This search looks for the thickness of a film with (001) faces giving ScN (rock salt) an electron affinity of 2.57 eV, with a tolerance of 0.04 eV. Each run is an r2SCAN calculation in VASP 6.6.1. Before these calculations, all structures were relaxed with PBEsol. Runs can only be done at 4.5, 6.7, 8.9 and 11.2 Å. Nothing in between is available.

First run at 8.9 Å: 3.24 eV. Too high so far. A second run at 11.2 Å is needed to see which way to move. Result: 3.34 eV. Moving that way took us away from the target. At 4.5 Å, on the other side, the result is 2.58 eV. This meets the target of 2.57 eV to within the tolerance, and the search ends.